## Target mean nearest-neighbour distance: a search through crystals that contain hafnium

Goal: among 16 crystals that contain hafnium, a crystal with a mean nearest-neighbour distance of 2.0797 Å (within 0.0300 Å). Each candidate was run singly with PET-OMat-S+D3(BJ) in UPET.

The mean atomic mass of each candidate was already known:

```json
[
  {"candidate": "Cs2HfCl6 (Fm-3m)", "mean atomic mass (u)": 73.00},
  {"candidate": "Hf2GeN4 (Pm)", "mean atomic mass (u)": 69.38},
  {"candidate": "HfWO5 (C2)", "mean atomic mass (u)": 63.19},
  {"candidate": "Zr3HfSe8 (P-3m1)", "mean atomic mass (u)": 90.33},
  {"candidate": "ZrHfS4 (C2/m)", "mean atomic mass (u)": 66.33},
  {"candidate": "HfSnSe4 (I-4)", "mean atomic mass (u)": 102.18},
  {"candidate": "ZrHf3Se3S5 (Cm)", "mean atomic mass (u)": 85.33},
  {"candidate": "HfTiSe2S2 (P3m1)", "mean atomic mass (u)": 74.74},
  {"candidate": "Hf2AgIrSn2 (R3m)", "mean atomic mass (u)": 149.08},
  {"candidate": "HfSiC2 (P3m1)", "mean atomic mass (u)": 57.65},
  {"candidate": "ZrHfSn4Se4S8 (Cm)", "mean atomic mass (u)": 73.16},
  {"candidate": "Sr2HfTiO6 (Amm2)", "mean atomic mass (u)": 49.76},
  {"candidate": "Hf2BrN2Cl (Pmm2)", "mean atomic mass (u)": 83.39},
  {"candidate": "Cs4ZrHfI12 (R-3m)", "mean atomic mass (u)": 129.12},
  {"candidate": "HfO2 (P2_1/c)", "mean atomic mass (u)": 70.16},
  {"candidate": "Hf2Sn3Se5S5 (P3m1)", "mean atomic mass (u)": 84.55}
]
```

Among crystals that contain hafnium, a higher mean atomic mass had mostly gone with a larger mean nearest-neighbour distance in earlier results. The search was steered by this.

The first crystal calculated was Hf2GeN4, with a result of 1.9495 Å.

Result too low. Moved to a higher mean atomic mass with HfTiSe2S2 (74.74 u): 2.5206 Å.

To bring the value down toward the target, a lower mean atomic mass was tried: HfO2, at 70.16 u, which gave 2.0729 Å.

That matched the target of 2.0797 Å within the tolerance, and the search among crystals stopped here.